## Finding a crystal with a set band gap among crystals of space group P4mm

Which of 12 crystals of space group P4mm had a band gap of 3.34 eV, within 0.10 eV? We calculated one candidate after another with HSEsol in the unnamed code. All structures had first been relaxed with PBE.

The mean atomic mass was already known for each candidate and is listed below.

```
candidate  mean atomic mass (u)
SrTiO3                       37
NiBiSO2                      66
KTaBi2O6                     73
KSc2TaO6                     41
CaTiO3                       27
KTaAl2O6                     37
PbTiO3                       61
KLa2TaO6                     59
InBiO2                       89
BaTiO3                       47
CuBiO2                       76
AgBiO2                       87
```

For crystals of space group P4mm, a higher mean atomic mass had mostly come with a smaller band gap in earlier results, so the search followed that trend. The band gap of AgBiO2, the first candidate, was 0.99 eV. Since the result was too low, we chose KLa2TaO6, with a lower mean atomic mass of 59 u. It gave 3.35 eV. With this result the crystal was identified, and the search was complete.